Looking for the strain along [001] under uniaxial stress that puts the mean nearest-neighbour distance of BN (zinc blende) at 1.578 Å to within 0.001 Å, using r2SCAN calculations in VASP 6.6.1. The available settings are limited to 0, +1.2, +2.4 and +3.6 %, and the answer must be sought among these.

The first run, at 0 %, gives 1.565 Å. +2.4 % is the next setting to try, since the current value is too low and stretching a crystal usually moves its atoms apart. It comes out at 1.573 Å. Going by a linear estimate, about +3.9 %. The nearest setting is +3.6 %, giving 1.578 Å. This falls within the tolerance of the target, and the search ends after three runs.